Screening of crystals of three elements for a given effective hole mass

This search aims to identify, among 11 crystals of three elements, one whose effective hole mass equals 1.127 mₑ within 0.050 mₑ. The effective hole mass of each candidate is computed individually with LDA in SIESTA. For each candidate, the band gap has already been calculated. The values are as follows.

```
candidate  structure  band gap (eV)
AlIn2N3        I-4m2           0.73
Li7TaS6           R3           1.12
CsNa2P       Heusler           0.83
Zn6Te5S         P31m           1.16
MgZn2S3       Pmn2_1           2.54
CdZnS2        P6_3mc           1.44
Cu5AuBr6        P3m1           0.42
Sr2IBr3        P-6m2           3.16
HfSiO4          P321           4.91
Li7NbO6           R3           3.75
In2SeS         P-3m1           0.46
```

Earlier results show a trend for crystals of three elements: those with a larger band gap mostly have a larger effective hole mass. Candidates are chosen with this in mind.

The first calculation concerns In2SeS. Its effective hole mass comes out at 0.143 mₑ.

The result lies below the target. Moving to a larger band gap, the next candidate is MgZn2S3 (2.54 eV), which gives 0.469 mₑ.

Since the value falls short of the target, the next candidate should have a larger band gap. The calculation for Li7NbO6, whose band gap is 3.75 eV, gives 1.159 mₑ.

This crystal is therefore the one sought, and the search ends here.